This section reports on a search for the share of Te replaced by Se at which Bi2Sb2Te3S3 (Cm) attains a lattice parameter b of 4.0309 Å, with a tolerance of 0.0070 Å. All runs use PBE+D3(BJ) in VASP. Only the settings 0, 33.3, 66.7 and 100 % are open to calculation in the present work.

The initial run was made at 100 % and produced 3.9292 Å. The starting setting was the most extreme one available. Its value fell short of the target. Settings on the far side do not exist, so the search moved the other way. With 66.7 %, the value is 3.9733 Å. A linear estimate from the last two results places the target at about 23 %. The run was made at 33.3 %, the closest setting available, and yielded 4.0293 Å. This value agrees with the target of 4.0309 Å within the tolerance, and the search ends here.